Using PBEsol in VASP 6.6.1, we determine the strain along [001] under uniaxial stress at which Sr2TiSnO6 (I4/m) attains a volume per atom of 12.607 Å³, to within 0.008 Å³. We compute this quantity only at -1.6, -0.8, 0, +0.8 and +1.6 %.

The search begins at 0 %, which yields 12.522 Å³. With the current value too low, we turn to +0.8 %, because stretching a crystal usually gives it more volume. This run yields 12.562 Å³.

The straight line through the two most recent points crosses the target at roughly +1.70 %. Running at +1.6 %, as close as the settings allow, gives 12.603 Å³. The result meets the tolerance, and no further runs are needed.